## The ionisation energy of films that contain arsenic and a search for a target value

The task is to find which of 12 films that contain arsenic comes to an ionisation energy of 5.707 eV, allowing 0.080 eV. The candidates are calculated with SCAN in VASP, one at a time. Before these calculations, the crystal structures were relaxed with r2SCAN, which is another method.

The following table shows the band gap of the candidates, which is known from earlier calculations.

```
candidate          crystal structure    film  band gap (eV)
GaAlAs2(100)                  Pmn2_1   8.0 Å           1.35
CdGeAs2(110)                   I-42d   8.6 Å           0.74
Ga2InAs3(010)                   Imm2  12.5 Å           0.96
Al3Ga2As5(11-20)                 R3m   4.0 Å           2.05
BaAgAs(11-20)               P6_3/mmc  11.4 Å           0.19
AlIn2SbAs2(100)                 Imm2   4.4 Å           1.55
KSn2AsBr2(11-20)               P-6m2   4.2 Å           1.41
Sr3As4(010)                     Fdd2  13.3 Å           0.85
AlGa2Sb2As(11-20)               P3m1   6.4 Å           0.29
B3Sb2As(100)                    Imm2   3.6 Å           1.14
ZnSnAs2(110)                   I-42d   6.2 Å           0.20
In2AsP(11-20)                    R3m   6.3 Å           0.79
```

Among films that contain arsenic, a larger band gap has mostly been found together with a higher ionisation energy in earlier results, so this helped decide which candidate to try next.

For the first candidate, CdGeAs2(110), the calculated ionisation energy is 5.179 eV. Since the result is below the target, a crystal with a larger band gap is chosen next. This is B3Sb2As(100), whose band gap is 1.14 eV, and it gives 5.248 eV. The result lies below the target, so AlIn2SbAs2(100) is tried next, as its band gap is larger (1.55 eV). It gives 5.292 eV. The value is too low. The next choice is therefore Al3Ga2As5(11-20), which has a larger band gap of 2.05 eV, and its result is 5.711 eV. This is within the tolerance of the target, so this crystal is the one that was looked for.